The question addressed here was at which share of Si replaced by Hf the mean nearest-neighbour distance of Si3GeO8 (C2/m) would equal 1.8110 Å to within 0.0100 Å. It was answered with PBEsol calculations in Quantum ESPRESSO 7.5. The grid of settings comprised 0, 33.3, 66.7 and 100 % only.

The initial setting was 66.7 %, giving 1.8562 Å.

A second run was needed to determine the direction, because the value was too high. At 33.3 % it gave 1.8096 Å. With this result inside the tolerance, the search ended.